### Search for a target formation energy in a set of crystals that contain zirconium

Among 9 crystals that contain zirconium, a crystal with a formation energy of -3.26 eV/atom, within 0.09 eV/atom, is sought. The candidates are calculated individually with r2SCAN+D3(BJ) in the unnamed plane-wave code.

For each candidate, the volume per atom has already been calculated. These values are as follows.

```
candidate         volume per atom (Å³)
ZrHfSiGeO8 (I-4)                  10.0
ZrTiSe2S4 (Pm)                    20.6
Zr2TeSe2S (P3m1)                  26.2
Zr2SiGe (Pmn2_1)                  17.9
ZrTe5 (Cmcm)                      33.8
Zr3Se2S4 (C2/m)                   23.7
ZrHfNbVO8 (I-4)                   10.7
ZrNb3S8 (P-3m1)                   20.0
ZrSnS4 (P2/m)                     23.1
```

In earlier results for crystals that contain zirconium, the volume per atom and the formation energy mostly rise together, so that a larger volume per atom tends to accompany a higher formation energy. This informs the choice of candidate.

Calculation begins with ZrTe5, which gives -0.57 eV/atom. Since the value exceeds the target, the next candidate has a smaller volume per atom. This is ZrHfNbVO8 (10.7 Å³), which yields -3.27 eV/atom. This is the crystal that was sought, and the search ends here.